Goal for Co4Ni3Cu (Pmmm): find the pressure at which its mean nearest-neighbour distance reaches 2.3854 Å, within 0.0009 Å. We calculate this with LDA in the unnamed plane-wave code. The available settings are limited to 0, 2, 4 and 6 GPa, and the answer must be sought among these.

Run 1 at 0 GPa gives 2.3966 Å. With the value too high and knowing that pressure usually brings the atoms closer together, we step over to 4 GPa. That run gives 2.3849 Å. Close enough to 2.3854 Å, so we're done. For the record, interpolation between runs puts exactly 2.3854 Å at about 3.83 GPa.